To find the pressure at which AlGaPN (R3m) has a mean nearest-neighbour distance of 2.0132 Å (within 0.0020 Å), I ran a series of PBE calculations with SIESTA. The calculations can only be done at 0, 2.5, 5 and 10 GPa, not at values in between.

A first calculation at 0 GPa comes out at 2.0603 Å. At this point the result is too high. We know that pressure usually brings the atoms closer together, so the search moves to 2.5 GPa, and that run gives 2.0467 Å. A straight line through the last two runs reaches the target at about 8.7 GPa. The nearest available setting is 10 GPa, which gives 2.0121 Å. That meets the target within the tolerance, so we can stop here.